Question: which pressure gives Y2ScAlO6 (P-6m2) a density of 4.49 g/cm³, to within 0.01 g/cm³? Runs with CP2K at the PBE level settle it. We can run at 0, 1.5, 3 and 6 GPa and at no other setting.

The first run, at 0 GPa, gives 4.45 g/cm³. So far the result is too low, and pressure raises the density. The search therefore moves to 3 GPa, with 4.53 g/cm³. A linear estimate from the last two runs puts the target at about 1.5 GPa, so we run the closest setting, 1.5 GPa, and get 4.49 g/cm³. That matches 4.49 g/cm³ within tolerance, so the search stops here, after three runs.